### Finding the biaxial strain in the (0001) plane at which TiMoN2 (P6_3/mmc) reaches a target volume per atom

Here the biaxial strain in the (0001) plane is varied until the volume per atom of TiMoN2 (P6_3/mmc) comes to 9.723 Å³, allowing 0.030 Å³ either way. Each run is an LDA calculation in Quantum ESPRESSO. Only the following settings can be run: -2, -1, 0, +1 and +2 %.

The first run, at 0 %, gives 9.444 Å³. So far the result is too low, and because stretching a crystal usually gives it more volume, the search moves to +2 %. That run gives 9.731 Å³.

That is within tolerance of the target, so the search stops here. Between the runs, an interpolation gives about +1.94 % as the setting for exactly 9.723 Å³.